I look for the biaxial strain in the (001) plane that gives Sr2TiRuO6 (P4/mbm) a net spin moment per atom of 0.127 μB, within 0.004 μB. Method: PBE, run in VASP. Only -2, -1, 0, +1 and +2 % can be computed, so I stay with those.

The first run, at 0 %, gives 0.175 μB. Too high. One run does not show which way to go, so I try -1 %. It gives 0.125 μB. This is close enough to 0.127 μB. The search ends after two runs. If interpolated between runs, 0.127 μB falls at about -0.96 %.